### Screening crystals of space group P6_3mc that contain tin by formation energy

Among 10 crystals of space group P6_3mc that contain tin, we seek one with a formation energy of -0.5521 eV/atom, allowing a deviation of 0.0800 eV/atom. Each candidate is calculated separately with MACE-MPA-0, using MACE. Earlier calculations give the volume per atom of each candidate, and these values are listed in the following table.

| candidate | volume per atom (Å³) |
|---|---|
| NdAuSn | 25.4 |
| LuCuSn | 20.8 |
| SnSiO4 | 22.9 |
| TiSnO4 | 27.4 |
| SmCuSn | 22.9 |
| SrSnS3 | 26.5 |
| SrSnO3 | 17.3 |
| TiCuSn | 17.1 |
| SrSnSe3 | 29.7 |
| SiSnC2 | 13.6 |

Since earlier results for crystals of space group P6_3mc that contain tin show that those with a larger volume per atom mostly have a lower formation energy, the volume per atom served as a guide in choosing the next candidate.

The first candidate is SrSnS3, which gives -0.9238 eV/atom. The result is too low. A crystal with a smaller volume per atom is chosen next, namely NdAuSn, with 25.4 Å³, and the calculation gives -0.8450 eV/atom. The last two results, joined by a straight line, point to a volume per atom of about 21.3 Å³. Since LuCuSn comes nearest among those left, with 20.8 Å³, it is calculated next and gives -0.5714 eV/atom. With -0.5714 eV/atom, LuCuSn meets the target of -0.5521 eV/atom after three runs.